At what isotropic strain is the shortest interatomic distance of TaN (rock salt) equal to 2.188 Å, within 0.005 Å? PBEsol calculations in the unnamed code give the answer. Calculations can be done at -5.01, -2.47, -0.75, -0.71 and 0 % and at no other setting.

Starting at -0.71 % gives 2.172 Å.

0 % comes next, because stretching the lattice lengthens the bonds and the value so far is too low. It gives 2.187 Å. The result lies within the tolerance, so no further run is needed.